Searching crystals with the zinc-blende structure for a desired lattice parameter a

The question here is which of 12 crystals with the zinc-blende structure has a lattice parameter a of 5.507 Å to within 0.080 Å. We calculate the lattice parameter a candidate by candidate with PET-OMat-S, using UPET. For guidance we list the known mean atomic mass of each candidate:

| candidate | mean atomic mass (u) |
|---|---|
| MnN | 34 |
| GaP | 50 |
| HgSe | 140 |
| PbS | 120 |
| CuI | 95 |
| HfN | 96 |
| HgS | 116 |
| RhGe | 88 |
| BN | 12 |
| TiC | 30 |
| CdO | 64 |
| GdN | 86 |

For crystals with the zinc-blende structure, earlier results indicate that the lattice parameter a is mostly larger where the mean atomic mass is higher. We rely on this when choosing candidates. For GdN, the first candidate, we obtain 5.342 Å. To bring the result up, we pick a crystal with a higher mean atomic mass, namely CuI (95 u), and obtain 6.062 Å. A linear estimate from the two latest results points to a mean atomic mass around 88 u, and RhGe (88 u) is the nearest candidate still left. It gives 5.514 Å. This is within the tolerance of the target value, so this crystal is the one we were looking for, found after three runs.